The question for this entry: which of 8 crystals that contain gallium has a band gap of 1.2 eV, within 0.1 eV? We calculate the band gap with rMGGAC in VASP, one candidate at a time. Before these calculations, all structures had been relaxed with r2SCAN.

We have the mean atomic mass for all candidates in hand. Here it is.

```
candidate    structure  mean atomic mass (u)
GaInP2           P-4m2                 61.62
GaP        zinc blende                 50.35
GaAs          wurtzite                 72.32
GaAlP2           I-42d                 39.66
Ga4SbAsP2        I-42m                 67.19
GaAlN2           I-42d                 31.18
GaCuHg2S4          I-4                 82.84
GaSb          wurtzite                 95.74
```

A useful guide for crystals that contain gallium: in earlier results, a higher mean atomic mass mostly came with a smaller band gap. We choose candidates with this in mind.

Our first calculation is for GaP: 2.2 eV.

The result is above the target. We move to a higher mean atomic mass and pick GaAs (72.32 u), which gives 2.0 eV.

That is too high, so next we take a crystal with a higher mean atomic mass: GaSb, whose mean atomic mass is 95.74 u. It gives 1.2 eV.

That is close enough to 1.2 eV, and this crystal is the one we were after.